In this exercise we ask at which biaxial strain in its plane the band gap of MgSn3O4 (single layer) reaches 2.455 eV, within 0.006 eV. We answer the question with LDA calculations in FLEUR. The structures entering these calculations come from an earlier relaxation with PBEsol. You are limited to the settings -0.75, 0, +0.75 and +1.5 %, and no runs can be made at values in between.

We begin with a run at -0.75 %, which gives 2.583 eV.

Since the first run already sat at an end of the range and came out too high, the search can only move the other way. 0 % gives 2.552 eV.

Since the last step helped but fell short, we take a further step to +0.75 %. The result is 2.509 eV.

Fitting a straight line through the last two runs, we expect the target at about +1.69 %, so the next run is at +1.5 %, the nearest possible setting. It gives 2.458 eV.

The result is within the accepted tolerance, so we can stop.